Which of 12 films that contain rubidium has an ionisation energy of 3.7 eV, within 0.3 eV? We calculate the ionisation energy for one candidate at a time, using HSE06 in VASP 6.6.1. A different method, PBE, was used to relax the structures first. The band gap of each candidate has been calculated before. These results are collected below.

| candidate | crystal structure | film | band gap (eV) |
|---|---|---|---|
| Rb2SnBr6(111) | Fm-3m | 6.4 Å | 2.8 |
| RbNaTiF6(110) | F-43m | 12.0 Å | 6.5 |
| CsRbICl(11-20) | R3m | 5.1 Å | 4.7 |
| RbBH4(001) | F-43m | 7.0 Å | 6.7 |
| Cs2RbTlI4(11-20) | – | 11 Å, Tl at the surface | 4.3 |
| Rb2TiCl6(111) | Fm-3m | 17.7 Å | 3.5 |
| Rb2SnF6(11-20) | P-3m1 | 9.3 Å | 7.1 |
| CsRbI2(11-20) | – | 11 Å, Rb at the surface | 4.4 |
| Rb2KF3(001) | – | 8 Å, Rb at the surface | 6.1 |
| RbKAu2(110) | Heusler | 5.8 Å | 1.3 |
| RbAlF4(100) | P4/mbm | 10.4 Å | 7.9 |
| Rb2PdC2(11-20) | P-3m1 | 10.9 Å | 1.7 |

In earlier results for films that contain rubidium, crystals with a larger band gap mostly show a higher ionisation energy. The choice of candidate follows this trend.

Our first calculation is for CsRbICl(11-20). The ionisation energy is 6.0 eV. That is too high, so next we pick a crystal with a smaller band gap: Rb2SnBr6(111), at 2.8 eV. It gives 7.3 eV. For Rb2SnBr6(111) the value went the wrong way, although the rule of thumb said otherwise. The band gap alone does not decide the outcome, and we continue. We are above the target, so the next crystal should have a smaller band gap. RbKAu2(110) fits, with 1.3 eV, and gives 3.6 eV. The result lies within the tolerance, so we have found the crystal we wanted after three runs.